**Finding a given Fermi velocity among crystals of space group P3m1**

Which of 13 crystals of space group P3m1 has a Fermi velocity of 2.989 ×10⁵ m/s, within 0.100 ×10⁵ m/s? The Fermi velocity is calculated with r2SCAN+rVV10 in VASP 6.6.1, one candidate at a time. Structure relaxation was done separately, with PBEsol. The following table gives the mean atomic mass, known in advance, for all candidates:

| candidate | mean atomic mass (u) |
|---|---|
| ZrMoN2 | 53.80 |
| ZnCuO2 | 40.23 |
| In2AgAu | 133.62 |
| TiMoC | 51.94 |
| MgSiBi2 | 117.59 |
| NiTeSe | 88.42 |
| FeCoNi | 57.82 |
| Ni2BrN | 52.82 |
| HgSiBi2 | 161.66 |
| NiPdPt | 120.06 |
| CoIrMo2 | 110.76 |
| GaCuSeS | 61.08 |
| VGeSnC | 63.57 |

For crystals of space group P3m1, mean atomic mass and Fermi velocity mostly rise together in earlier results. A higher mean atomic mass thus points to a higher Fermi velocity. This rule is limited to crystals of space group P3m1.

For the first candidate, ZnCuO2, the Fermi velocity is 2.260 ×10⁵ m/s.

Since the result is too low, the next choice is FeCoNi, with a higher mean atomic mass of 57.82 u. The calculation gives 3.002 ×10⁵ m/s.

Its result lies within the tolerance of the target value, 2.989 ×10⁵ m/s. This crystal is the one sought.